Setting the gap between filled and empty levels of K2PtF6 (P-3m1) through the choice of share of F replaced by O

At which share of F replaced by O does the gap between filled and empty levels of K2PtF6 (P-3m1) come to 2.531 eV, within 0.100 eV? This is determined with PBEsol in VASP 6.6.1. Runs exist for 0, 5.56, 8.33 and 16.67 % and for no other setting.

A first run at 8.33 % gives 0.109 eV. The value is too low. Since a single run gives no direction, a second run follows at 16.67 %, giving 0.069 eV. Wrong direction, so we turn to 5.56 %, on the other side, which gives 0.265 eV. Since the last step fell short, the run at 0 %, further in the same direction, follows and gives 2.507 eV. This meets the target within tolerance, which ends the search.